Calculations with UPET 0.3.1 at the PET-OMat-S level were carried out candidate by candidate to find which of 9 crystals that contain platinum has a bulk modulus of 94.86 GPa within 4.00 GPa. Earlier calculations provide the formation energy for every candidate, as summarized below.

| candidate | formation energy (eV/atom) |
|---|---|
| CoNi2Pt (C2/m) | −0.044 |
| Mg2Pt (P6_222) | −0.676 |
| MnNi5PtRu (Immm) | −0.030 |
| Pt2SiGe (Pmma) | −0.469 |
| Al6Ni2PtRh3 (P4mm) | −0.902 |
| NiCu2Pt (Cmmm) | −0.037 |
| Co2Pt2Si3Ge (Pm) | −0.540 |
| SrFePt (Imma) | −0.273 |
| VPt2Si3 (Pmc2_1) | −0.586 |

Earlier results for crystals that contain platinum show that those with a higher formation energy mostly have a higher bulk modulus. This guides the choice among the candidates. The search starts with NiCu2Pt, which yields a bulk modulus of 179.92 GPa. The value lies above the target, and the next candidate, Mg2Pt, has a lower formation energy of −0.676 eV/atom. It yields 77.46 GPa. On a linear estimate, the target should be met at a formation energy near −0.567 eV/atom. VPt2Si3, with a formation energy of −0.586 eV/atom, is the nearest of the remaining crystals and gives 168.58 GPa. The search therefore concludes without finding a suitable crystal. According to the guiding rule and the values obtained so far, the formation energy of the wanted crystal should lie between −0.676 eV/atom and −0.586 eV/atom, but every untried candidate lies outside this window. The nearest value, 77.46 GPa, was found for Mg2Pt.